## Minimum direct gap among crystals of space group P3m1

Calculations with LDA in GPAW are made, one candidate after another, to find which of 9 crystals of space group P3m1 reaches a minimum direct gap of 2.16 eV within 0.10 eV. All structures used here were first relaxed with PBE.

Each candidate is listed below with its mean atomic mass, a quantity already known:

| candidate | mean atomic mass (u) |
|---|---|
| LuScBi2O6 | 73 |
| ZnCd2Te3 | 112 |
| ZrTi3O8 | 30 |
| Mg3HgS4 | 50 |
| Mg3Se2S | 44 |
| ZnBeO2 | 27 |
| Al3SbAs2 | 59 |
| WMoTeO9 | 46 |
| Si4GeC5 | 25 |

The choice follows a trend seen in earlier results for crystals of space group P3m1, in which a higher mean atomic mass mostly goes with a smaller minimum direct gap.

Starting with Si4GeC5, one obtains a minimum direct gap of 3.03 eV. This is too high, so a crystal with a higher mean atomic mass is taken next: Mg3HgS4, whose mean atomic mass is 50 u. It gives 1.04 eV. The last two results, joined by a straight line, suggest a mean atomic mass of about 36 u. Among the candidates not yet calculated, ZrTi3O8 (30 u) is closest. It gives 3.33 eV. A straight line through the last two results places the target at a mean atomic mass of about 40 u. Of the remaining candidates, Mg3Se2S comes nearest (44 u), and it gives 2.26 eV. Since this result is within the tolerance, the crystal in question is the one looked for.